Which biaxial strain in the (001) plane gives Li2SiO3 (Cmc2_1) a minimum direct gap of 5.745 eV, within 0.007 eV? This is found by calculation, with LDA in GPAW. The structures had been relaxed beforehand with r2SCAN. Runs are possible only at -3.6, -2.4, -1.2 and 0 %.

The first run, at 0 %, gives 5.595 eV. Since the first run sat at the edge of the available settings and its value was too low, the remaining settings all lie on one side. Of these, −2.4 % is tried next and gives 5.697 eV.

On a linear estimate the target lies at about −3.5 %. The nearest setting that can be used is −3.6 %. It gives 5.742 eV. This is close enough, and the search ends.